We determine the share of Sb replaced by Bi for which the density of Y4Sb2S3 (P-6m2) equals 4.88 g/cm³ within 0.05 g/cm³, and we do so by running PET-OMat-S calculations in UPET 0.3.1. For this question, the available settings are 0, 25, 50, 75 and 100 %, and we cannot compute any values in between.

The search starts at 0 %, where the result is 4.61 g/cm³.

I start at one end of the range, and the result falls short. This leaves settings on one side only. With 25 %, the value becomes 4.87 g/cm³.

Since the value is within the tolerance, the search ends.